Here the task is to find, among 11 crystals of space group P4/mmm, a crystal whose formation energy is -1.0074 eV/atom, with a tolerance of 0.1000 eV/atom. Each candidate is calculated separately with PBE, running the unnamed code. For each candidate the mean nearest-neighbour distance is already available from earlier calculations. I list them here.

| candidate | mean nearest-neighbour distance (Å) |
|---|---|
| LaYV2O6 | 2.0791 |
| Sc2CN | 2.2954 |
| Ti2GaCuS6 | 2.5353 |
| V3Hg8Pd | 2.9964 |
| Ba4ZrHfNb2O12 | 2.2404 |
| BaLaNi2O6 | 2.0917 |
| Al2CoNi | 2.4845 |
| NiPt | 2.6430 |
| TaCrC2 | 2.1684 |
| Ca2RuSnO6 | 2.1414 |
| CaZr2SnO6 | 2.2384 |

Earlier results tell me that, for crystals of space group P4/mmm, the formation energy mostly follows the mean nearest-neighbour distance. This guides which candidate I try next. Starting with CaZr2SnO6, I get -2.7145 eV/atom. Too low, then. I move to NiPt, whose mean nearest-neighbour distance is larger at 2.6430 Å, and get -0.0954 eV/atom. A linear estimate from the last two runs gives a mean nearest-neighbour distance of about 2.5021 Å. The closest candidate still available is Al2CoNi, at 2.4845 Å, and it comes out at -0.6173 eV/atom. Drawing a straight line through the two latest points, I expect the target at a mean nearest-neighbour distance of about 2.3660 Å. I take Sc2CN, at 2.2954 Å, the nearest one left, and obtain -1.0248 eV/atom. This is near enough to -1.0074 eV/atom, and I take this crystal as the one sought.